We search 8 crystals of space group P-43m that contain antimony for a maximum zone-centre phonon frequency without LO shift of 142.0 cm⁻¹, within 7.0 cm⁻¹, calculating one candidate after another with PBEsol as implemented in the unnamed plane-wave code.

Below we list the mean atomic mass, which is already available for all candidates.

```
candidate   mean atomic mass (u)
Al4Sb3As                    68.5
Ga4Sb3As                    89.9
Lu3YNi4Sb4                 111.3
Ga4Sb3P                     84.4
In4BiSb3                   129.2
Al4SbAs3                    56.8
In7Au4Sb                   142.8
In4Sb3As                   112.4
```

Looking at earlier results for crystals of space group P-43m that contain antimony, a higher mean atomic mass usually comes with a lower maximum zone-centre phonon frequency without LO shift. The search makes use of this.

1. Starting with In4BiSb3, the calculation gives 167.5 cm⁻¹.
2. Too high, so a higher mean atomic mass is called for. The next choice is In7Au4Sb, at 142.8 u, and it yields 146.8 cm⁻¹.

It therefore matches the target of 142.0 cm⁻¹, and the search is complete.